# Finding a crystal with a chosen bulk modulus among crystals that contain silicon

The task is to find, among 15 crystals that contain silicon, one whose bulk modulus is 179.0 GPa to within 8.0 GPa. Each candidate is calculated in turn with PET-OMAD-S in UPET 0.3.1. Earlier calculations provide the volume per atom for all candidates, listed here.

```
candidate,volume per atom (Å³)
Si3Ge2Sn (Imm2),23.0
Ti6TaNbSi8 (Cmmm),14.6
CaIrSi3 (I4mm),17.1
SiC3 (P-4m2),7.9
SiS2 (I-42d),21.8
WSi3O8 (Immm),8.8
ZrHf3Si4 (Pm),16.9
Nb2WMoSi8 (Cmm2),13.9
ZrWSi2Ge2 (Amm2),15.4
PtIrSi (half-Heusler),14.7
Si2GeSn (P4/mmm),19.6
SiSn (rock salt),21.7
Zr3Ru2WSi3 (Amm2),15.8
NbWSi2C4 (P3m1),11.8
Si7Ge (P-4m2),20.3
```

Among crystals that contain silicon, a larger volume per atom has mostly gone with a lower bulk modulus in earlier results. This tells us where to look first.

1. We begin with WSi3O8, which gives 275.8 GPa.
2. Too high. We therefore choose Ti6TaNbSi8, with a larger volume per atom of 14.6 Å³, and obtain 140.5 GPa.
3. A linear estimate from the last two results points to a volume per atom near 12.9 Å³. The closest remaining candidate is Nb2WMoSi8 (13.9 Å³), which gives 181.7 GPa.

This crystal meets the target of 179.0 GPa within the tolerance, so it is the one we were looking for. The search took three runs.